I search 9 crystals of space group Cm that contain phosphorus for a formation energy of -0.388 eV/atom, allowing 0.030 eV/atom. One candidate at a time, I compute the formation energy with r2SCAN in GPAW.

From earlier calculations, the candidates have the following volumes per atom.

```
candidate    volume per atom (Å³)
Al4In2P5N                   20.23
Na4Mg4Sb3P                  30.30
In5AsP4                     26.17
In3SbAsP                    29.40
Al4In2As3P3                 23.33
In6Sb2As2PN                 27.30
Ta3Nb3AsP5                  16.14
Ta3Nb3As5P                  17.22
TaNbP2                      15.89
```

Earlier results for crystals of space group Cm that contain phosphorus show that those with a larger volume per atom mostly have a higher formation energy. I use this to choose the next candidate.

The first candidate is Al4In2P5N. Its formation energy is -0.543 eV/atom.

Too low. I move to a larger volume per atom and choose Al4In2As3P3 (23.33 Å³), which gives -0.572 eV/atom.

This is against the rule of thumb: Al4In2As3P3 lies further from the target. Other factors besides the volume per atom matter, so I keep searching. Since that falls short, I pick In6Sb2As2PN, with the larger volume per atom of 27.30 Å³. Its result is -0.170 eV/atom.

I draw a straight line through the last two results. It meets the target at a volume per atom near 25.15 Å³, so I take In5AsP4, with 26.17 Å³, and get -0.387 eV/atom.

This is the crystal I was looking for, found after four runs.